The task: find, among 10 crystals that contain potassium, a crystal whose formation energy equals -1.39 eV/atom to within 0.09 eV/atom. LDA calculations in VASP 6.6.1 handle one candidate at a time. For each candidate, the table gives the volume per atom known from earlier calculations.

| candidate | structure | volume per atom (Å³) |
|---|---|---|
| RbKW2O6 | Fm-3m | 12.0 |
| K5TeCl3 | P-62m | 43.1 |
| CsK2 | P6_3/mmc | 75.0 |
| KSc3VP4 | P-43m | 25.8 |
| Rb2KTa3O9 | P3m1 | 12.7 |
| RbKGe2O3 | R-3m | 18.5 |
| KNaTaNbO6 | R3 | 12.1 |
| KAlRu2O6 | Imm2 | 10.4 |
| RbKSn2O3 | R-3m | 20.8 |
| CsKMgSe2 | P-4m2 | 32.1 |

Among crystals that contain potassium, a larger volume per atom mostly goes with a higher formation energy, according to earlier results. This guides our choice of candidates. We start with RbKGe2O3, which gives -1.73 eV/atom. The value lies below the target, so the next candidate has a larger volume per atom: KSc3VP4 at 25.8 Å³, giving -0.71 eV/atom. A linear estimate from the last two results suggests a volume per atom of roughly 20.9 Å³. The closest remaining candidate is RbKSn2O3 (20.8 Å³), which yields -1.69 eV/atom. To meet the target of -1.39 eV/atom, the wanted crystal should have a volume per atom between 20.8 Å³ and 25.8 Å³, as the rule and the results so far indicate. No candidate that remains untried lies there. The search ends with RbKSn2O3 nearest, at -1.69 eV/atom.